This search determines the share of B replaced by In that brings the maximum zone-centre vibration frequency of BN (zinc blende) to 977.7 cm⁻¹, within 30.0 cm⁻¹. Calculations use PET-OMAD-S and are performed in UPET. Runs are available only at the following settings: 0, 25, 50, 75 and 100 %.

Starting at 0 %, the result is 1117.7 cm⁻¹. The initial run, at the outermost available setting, gave a value that is too high. One side of the range is left. 25 % is tried next and yields 991.7 cm⁻¹. The result agrees with the target of 977.7 cm⁻¹ within the tolerance. The search is complete after two runs.